We want the density of HfSiO4 (I4_1/amd) at 6.781 g/cm³, within 0.008 g/cm³, and need the strain along [100] under uniaxial stress that gets us there. Method: PET-MAD-S 1.6, program: UPET 0.3.1. The available settings are limited to 0, +1.2, +2.4 and +3.6 %, and the answer must be sought among these.

First run at 0 %: 6.943 g/cm³. With the value too high and knowing that stretching a crystal usually lowers its density, we step over to +1.2 %. That run gives 6.888 g/cm³. From a straight line through the two latest results, the target should be near +3.5 %. At +3.6 %, the closest option, the result is 6.777 g/cm³. That matches 6.781 g/cm³ within the tolerance. Search finished.